One candidate at a time, MACE-MPA-0 calculations in MACE give the mean nearest-neighbour distance of 9 crystals of space group P-31m, until one reaches 2.072 Å within 0.010 Å. For all candidates, the mean atomic mass is known beforehand:

```
candidate,mean atomic mass (u)
Ti6NO2,37
SrBi2O6,67
SrAs2O6,37
Ta2N,125
SrSb2O6,47
CdAs2O6,40
Ni2Ir7,163
HfNb5N6,61
AlGaCu2O4,36
```

In crystals of space group P-31m, the mean nearest-neighbour distance is mostly larger when the mean atomic mass is higher, as earlier results show. The search uses this trend to pick candidates.

For HfNb5N6, the first candidate, the result is 2.239 Å.

The result lies above the target. Next is Ti6NO2, whose mean atomic mass of 37 u is lower, and the calculation gives 2.078 Å.

This crystal meets the target of 2.072 Å, found after two runs.